### Picking one of the crystals of three elements by its maximum zone-centre phonon frequency without LO shift

I searched 13 crystals of three elements for one with a maximum zone-centre phonon frequency without LO shift of 146 cm⁻¹, allowing 20 cm⁻¹ either way. The maximum zone-centre phonon frequency without LO shift of each candidate came from a separate LDA calculation in the unnamed code. We already have the volume per atom of each candidate from previous calculations. They are:

```
candidate                  volume per atom (Å³)
BaZrO3 (cubic perovskite)                14.267
Al2CuRu (Cmmm)                           15.318
GaAlP2 (P-4m2)                           19.836
CoP6Te2 (P-62m)                          18.773
TeSeO6 (R-3)                             10.229
ZrSiC2 (P6_3mc)                          12.916
ThPdSn (half-Heusler)                    24.666
CaZnO2 (P3m1)                            13.825
Al2InP3 (P3m1)                           21.529
NaIO4 (I4_1/a)                           12.809
TiWC2 (R-3m)                              9.823
GaCuO2 (P3m1)                            11.381
ZrSi5N8 (I-4)                            10.304
```

Earlier results for crystals of three elements show that those with a larger volume per atom mostly have a lower maximum zone-centre phonon frequency without LO shift. That gives a sensible way to choose which candidate to try.

I started with TiWC2, which gives 734 cm⁻¹. This is more than the target, which points toward a larger volume per atom. Al2InP3, with 21.529 Å³, gives 443 cm⁻¹. The result is above the target. I therefore moved to a crystal with a larger volume per atom, namely ThPdSn (24.666 Å³), which gives 143 cm⁻¹. That is close enough to 146 cm⁻¹, so the search stops with this crystal.